At which number of layers does the mean nearest-neighbour distance of As (R-3m) come to 2.4935 Å, within 0.0009 Å? Calculations with MACE-MPA-0+D3(BJ) in MACE 0.3.16 answer this. The data set covers 1, 2, 3 and 4 layers and no intermediate settings.

The search opens with a run at 4 layers, which gives 2.5124 Å.

A first run at the edge of the range gave a value that was too high. Because settings remain on one side only, 3 layers is tried next. It gives 2.5106 Å.

That step moved in the right direction without reaching the target. A run at 1 layer, further on, gives 2.4936 Å.

This is within the tolerance, so the search ends here.